We look for the biaxial strain in the (11-20) plane that brings the band gap of LuH3O3 (P6_3) to 4.34 eV, within 0.01 eV, calculating each setting with PBE in CP2K. These calculations start from structures that had already been relaxed with PBEsol. The settings available for the runs are -3, -1.5, 0, +1.5 and +3 %, and no others.

First setting: 0 %. Result: 4.27 eV. That is too low. One run does not show which way to go, so a second run follows at +3 %. It gives 4.12 eV. A straight line through the last two runs reaches the target at about -1.4 %. The nearest available setting is -1.5 %, which gives 4.34 eV. This is within the tolerance, so the search ends here.